The aim is to find, among 9 crystals that contain zinc, a crystal whose band gap is 1.147 eV within 0.050 eV. Each candidate is calculated in turn with rev-vdW-DF2 in CP2K.

The following values of mean nearest-neighbour distance for the candidates come from earlier calculations.

```
candidate	structure	mean nearest-neighbour distance (Å)
ZnSnO3	R3c	2.02
ZnSnSb2	I-42d	2.73
ZnSe	P4_2/mnm	2.46
Zn2SeS	P-4m2	2.39
Zn4SeS3	P-43m	2.37
ZnHgS2	P3m1	2.41
Li2ZnCdAs2	P-4m2	2.65
ZnPt2Sn	F-43m	2.82
Mg3Zn	Cu3Au type	3.08
```

For crystals that contain zinc, earlier results show that the band gap is mostly smaller when the mean nearest-neighbour distance is larger, so the next candidate is chosen with that in mind. The first candidate is Zn2SeS, and its band gap comes out as 1.325 eV. That lies above the target. Choosing a larger mean nearest-neighbour distance leads to ZnSe, at 2.46 Å, which gives 1.120 eV. Its result matches the target of 1.147 eV within the tolerance, and the search stops after two runs.